Searching crystals that contain aluminium for a given transverse speed of sound

Using PET-OMAD-S+D3(BJ) in UPET, we calculate the transverse speed of sound of 9 crystals that contain aluminium one after the other until one reaches 2.08 km/s within 0.05 km/s.

The table below lists the volume per atom for every candidate, taken from earlier calculations.

| candidate | structure | volume per atom (Å³) |
|---|---|---|
| AlIn2Sb3 | C222_1 | 31.47 |
| Y2Al2In3N7 | R3m | 11.57 |
| Al2GaIn3Sb6 | Cm | 30.55 |
| Al2In4B2Sb3As5 | C2 | 23.92 |
| Al5In3As4P4 | P1 | 22.74 |
| AlInAsP | Pmm2 | 23.36 |
| Al4As3P | Amm2 | 21.64 |
| CaMgAlAgS4 | I-4 | 22.53 |
| Al3In5P4N4 | P3m1 | 17.81 |

The choice of the next candidate follows a trend seen in earlier results for crystals that contain aluminium: a larger volume per atom mostly comes with a lower transverse speed of sound. The search starts with Al5In3As4P4. Its transverse speed of sound is 2.82 km/s. Since the result exceeds the target, the next candidate has a larger volume per atom. We take Al2GaIn3Sb6 (30.55 Å³) and find 2.08 km/s. With this crystal the search reaches its goal. It takes two runs in all.